Using r2SCAN in VASP, I look for the pressure at which the volume per atom of TiNb3O8 (Immm) equals 10.83 Å³, within 0.03 Å³. I can only run the calculations at 0, 4, 8 and 16 GPa, so the answer must be picked from these settings.

Starting at 0 GPa, I obtain 11.45 Å³. The value so far is too high. Since pressure lowers the volume per atom, I know which side to search on, and I try 8 GPa next. It gives 11.11 Å³.

The linear estimate from the last two runs is about 14.6 GPa. I use 16 GPa, the nearest available setting, which gives 10.82 Å³. This meets the target of 10.83 Å³ within the tolerance, and the search stops.